Goal: find the pressure at which Rb2SeI3Cl3 (R3m) has a mean nearest-neighbour distance of 2.764 Å (±0.004 Å). All runs used PBEsol in GPAW. Runs are only available at 0, 2, 4 and 6 GPa.

Starting at 0 GPa: 2.809 Å.

Since pressure usually brings the atoms closer together and the value so far is too high, 4 GPa is the next setting to try. It gives 2.763 Å.

That meets the target of 2.764 Å within the tolerance, so no further runs are needed.